**How the thickness of a film with (11-20) faces controls the ionisation energy of KCaCO3F (P-6m2)**

The task is to find the thickness of a film with (11-20) faces that brings the ionisation energy of KCaCO3F (P-6m2) to 5.887 eV, within 0.003 eV. Each run is a calculation with vdW-DF2 in SIESTA. The crystal structures had been relaxed beforehand with PBE. Runs are possible at 5.2, 7.7, 10.3 and 12.9 Å, and at no other setting.

At 10.3 Å, the starting point, the value is 5.893 eV.

The value is too high, but one run gives no direction. A further run at 7.7 Å is needed. It yields 5.886 eV. This is within the tolerance. No further run is needed.